This entry seeks, among 13 crystals of space group R-3 that contain oxygen, one with a volume per atom of 13.74 Å³, within 0.20 Å³. The volume per atom is calculated for one candidate at a time with SevenNet-l3i5+D3(BJ) in SevenNet.

Below, the candidates appear with their mean atomic mass, which is known in advance.

```
candidate,mean atomic mass (u)
Al2O3,20.39
GaInO3,46.51
Li8GeO6,14.94
In2O3,55.53
ZnSnO3,46.42
Li8PbO6,23.91
Li2TaNbO6,38.37
La4ZrSi2O12,47.11
MgGeO3,28.99
Li8ZrO6,16.18
Ba2Hf7O16,71.20
Al3GaO6,24.67
AlGaO3,28.94
```

For crystals of space group R-3 that contain oxygen, earlier results show that the volume per atom is mostly larger where the mean atomic mass is higher. This rule guides which candidate comes next. A first calculation, for Li8GeO6, yields 7.95 Å³. With the result too low, In2O3 is chosen for its higher mean atomic mass of 55.53 u. It returns 13.76 Å³. With this result, the crystal sought has been found, and the search stops after two runs.